# Finding a match for a specified volume per atom among crystals that contain molybdenum

The goal was to identify which of 11 crystals that contain molybdenum has a volume per atom of 11.458 Å³ to within 0.400 Å³. For this purpose, the volume per atom was calculated with rev-vdW-DF2 in VASP 6.6.1, one candidate after another.

The mean atomic mass of each candidate is already known and is listed in the following table.

```
candidate           mean atomic mass (u)
ZrMoCl4 (P2/m)                     54.83
VMo3Te3Se5 (P3m1)                  93.04
TaMo2Te4Se2 (P3m1)                115.69
NbMoTe2SeS (P3m1)                  92.51
Al3Mo (I4/mmm)                     44.22
TiMo2S6 (P-31m)                    48.01
MoO2 (Fd-3m)                       42.65
Mo3Sn2Pb2C3 (P3m1)                 97.57
NbMoSe2S2 (P3m1)                   68.49
W2Mo3 (C2/m)                      131.11
VMoTe4 (P-6m2)                    109.55
```

Since earlier results for crystals that contain molybdenum show that a larger volume per atom is mostly found where the mean atomic mass is higher, the search was directed accordingly. The initial calculation, for TiMo2S6, gives 17.757 Å³. The value exceeds the target, and we therefore selected MoO2, whose mean atomic mass of 42.65 u is lower. Its calculation gives 11.368 Å³. The crystal thus meets the target of 11.458 Å³ within the tolerance and is the one the search was aimed at.